Finding the pressure at which SnPbTeS (R3m) reaches a target lattice parameter a

The question: at which pressure does the lattice parameter a of SnPbTeS (R3m) reach 4.373 Å, within 0.003 Å? We answer it with PBE calculations in VASP 6.6.1. The available settings are 0, 0.5, 1 and 2 GPa. No other values can be run.

The first run is at 1 GPa. It gives 4.360 Å. The current result is too low. We know that pressure usually shortens the lattice parameters. So we move to 0.5 GPa. The result there is 4.374 Å. This meets the target of 4.373 Å. The search took two runs. To hit 4.373 Å exactly, the setting would be about 0.536 GPa. This is an interpolation between the runs.